Finding the strain along [001] under uniaxial stress at which SiO2 (C2/c) reaches a target minimum direct gap

Goal: find the strain along [001] under uniaxial stress that gives SiO2 (C2/c) a minimum direct gap of 7.48 eV, to within 0.01 eV. Method: HSE06@PBE in GPAW. The crystal structures were relaxed beforehand with PBEsol. Runs are possible only at -1.6, -0.8, 0, +0.8 and +1.6 %.

The first run is at 0 %. It gives 7.51 eV.

That is above the target. A single run cannot tell the direction, so we also try +1.6 %. It gives 7.44 eV.

The linear estimate from the last two runs is about +0.69 %. We take +0.8 %, the closest available setting. The result is 7.48 eV.

Close enough. The search stops after three runs.